We seek the pressure that brings the net spin moment per atom of LaFeO3 (R-3c) to 0.810 μB, within 0.006 μB, using SCAN calculations in VASP 6.6.1. All structures were first relaxed with PBEsol. The admissible settings are 0, 4, 8 and 12 GPa, and no others.

First run, at 0 GPa: 0.834 μB. Since the first run already sat at an end of the range and came out too high, every remaining candidate lies on one side of it. Next: 4 GPa. Result: 0.807 μB. The target is 0.810 μB, and this result is within the tolerance. Total: two runs. Exact value 0.810 μB: at about 3.56 GPa, by interpolation between runs.